Matching a required ionisation energy among films that contain aluminium

Calculations with PBE0@PBE in GPAW, made for one candidate at a time, are to find which of 9 films that contain aluminium has an ionisation energy of 6.94 eV, within 0.06 eV. The structures entering these calculations are those obtained earlier by relaxation with PBEsol.

For each candidate the band gap is already known from earlier work of this kind and appears in the table that follows.

| candidate | crystal structure | film | band gap (eV) |
|---|---|---|---|
| LiAlO2(11-20) | R-3m | 8.4 Å | 5.9 |
| AlInAsP(010) | Pm | 18.4 Å | 2.2 |
| AlInP2(11-20) | R3m | 8.0 Å | 2.8 |
| AlGaInSb2P(110) | C222_1 | 5.7 Å | 1.8 |
| GaAlN2(11-20) | P3m1 | 7.9 Å | 4.1 |
| AlGaIn2As3P(010) | Cm | 4.1 Å | 3.0 |
| Al2GaIn3As3P3(010) | Cm | 6.1 Å | 1.7 |
| CaLiAlF6(11-20) | P312 | 10.0 Å | 9.2 |
| Li4TaAlO6(010) | Amm2 | 5.2 Å | 5.9 |

For films that contain aluminium, previous results indicate that the ionisation energy is mostly higher where the band gap is larger. The search uses this to select candidates.

AlInP2(11-20) is taken first, with a result of 6.30 eV. This is too low, so a crystal with a larger band gap comes next: GaAlN2(11-20), with a band gap of 4.1 eV. It gives 6.96 eV. The value matches 6.94 eV within the tolerance, so this is the crystal sought.